Goal: find the pressure at which the volume per atom of YSc2Al2N5 (R3m) equals 10.833 Å³ to within 0.020 Å³. Method: PBE calculations in VASP 6.6.1. For this question, the set of allowed settings is fixed: 0, 1.5, 3 and 6 GPa.

The first run, at 3 GPa, gives 10.768 Å³. The next run uses 0 GPa and gives 10.926 Å³. This choice follows from two facts: the value so far is too low, and pressure lowers the volume per atom. A linear estimate from the last two runs puts the target near 1.8 GPa. We use the closest available setting, 1.5 GPa. It gives 10.846 Å³. This lies within the tolerance around the target, and the search is complete after three runs.

The following table summarizes every run above, listed in the sequence in which it was done.

```
pressure (GPa)  volume per atom (Å³)
3                             10.768
0                             10.926
1.5                           10.846
```